Among 9 crystals of three elements, we search for a density of states near the Fermi level of 0.28 states/eV per atom, with a tolerance of 0.03 states/eV per atom. The density of states near the Fermi level is calculated for one candidate after another, with rMS-RPBEl in VASP 6.6.1. We already know the mean atomic mass for all candidates. The table shows these values.

| candidate | mean atomic mass (u) |
|---|---|
| CaCuAs (I4_1md) | 60 |
| Ti3Co4Ag (R-3m) | 61 |
| ZnGeH6 (R-3) | 18 |
| Ba3ZnO (Pm-3m) | 99 |
| In4NiCu (P4/mmm) | 97 |
| Er3InN (Pm-3m) | 126 |
| Sc2HfN3 (P-3m1) | 52 |
| ZrTi2C3 (Immm) | 37 |
| Al4Ni3Ru (P4/mmm) | 48 |

Among crystals of three elements, a higher mean atomic mass mostly goes with a higher density of states near the Fermi level. This is known from earlier results. It guided my choice.

The search begins with Ba3ZnO. Its density of states near the Fermi level is 0.96 states/eV per atom.

The result is above the target. The next candidate should have a lower mean atomic mass. We choose CaCuAs, at 60 u. It gives 0.28 states/eV per atom.

This is within the tolerance of the target. So this is the crystal we were looking for.